A screen of crystals of space group I4/mmm that contain carbon by maximum zone-centre phonon frequency without LO shift

The target is a maximum zone-centre phonon frequency without LO shift of 1451.59 cm⁻¹, within 30.00 cm⁻¹. There are 12 crystals of space group I4/mmm that contain carbon to choose from. Candidates are calculated one by one, using PET-OMat-S in UPET.

The table below shows the bulk modulus for each candidate. These values come from earlier calculations.

\begin{tabular}{lr}
\hline
candidate & bulk modulus (GPa) \\
\hline
Nb2Cr2C3 & 225.0 \\
Ti4CN2 & 215.6 \\
Zr3CN2 & 232.4 \\
Nb3CN2 & 274.2 \\
Ta2MoC3 & 306.3 \\
Mg2FeNi4RhC2 & 177.2 \\
Ti2VCN2 & 268.1 \\
LaYB8C4 & 218.3 \\
Ta2WC3 & 325.1 \\
NbV4C5 & 274.3 \\
ZrNb2CN2 & 253.9 \\
YAg2B2C & 128.6 \\
\hline
\end{tabular}

Earlier results for crystals of space group I4/mmm that contain carbon show a trend. Those with a higher bulk modulus mostly have a lower maximum zone-centre phonon frequency without LO shift. This guides the choice.

The first calculation is for LaYB8C4. It gives a maximum zone-centre phonon frequency without LO shift of 1360.35 cm⁻¹. The value falls short. So the search moves to a lower bulk modulus. Next is Ti4CN2, with 215.6 GPa. It yields 731.41 cm⁻¹. Against the rule of thumb, Ti4CN2 moved the result away from the target. The bulk modulus is not the only factor. The search continues. Since the value falls short of the target, YAg2B2C comes next, with a lower bulk modulus of 128.6 GPa. It gives 1455.20 cm⁻¹. The value lies within the tolerance. The crystal we wanted has been found.